Using PBEsol in VASP, I looked for the biaxial strain in the (010) plane at which the volume per atom of Fe2NiPt (Cmmm) equals 12.021 Å³ to within 0.040 Å³. I could only run the calculations at -3, -1.5, 0, +1.5 and +3 %, so the answer has to come from those settings.

I started at 0 % and got 12.211 Å³. So far the value was too high. It is well established that stretching a crystal usually gives it more volume, so the next setting to try was -1.5 %, and it gave 12.018 Å³.

This is within the tolerance, so the search is over. An interpolation between the runs suggests that exactly 12.021 Å³ is reached near -1.48 %.